This section finds the biaxial strain in the plane normal to [001] that gives ZrO2 (P2_1/c) a band gap of 3.72 eV. The tolerance is 0.01 eV. PBE calculations in the unnamed plane-wave code are used. Calculations can be done at -2.43, -0.86, 0 and +0.44 % only.

The search begins at +0.44 %, which gives 3.62 eV. The first run used a setting at one end of the range. Its result was too low. Only settings on one side remain, so the next run uses -0.86 %. It gives 3.72 eV. This value is within the tolerance of the target. The search took two runs in total.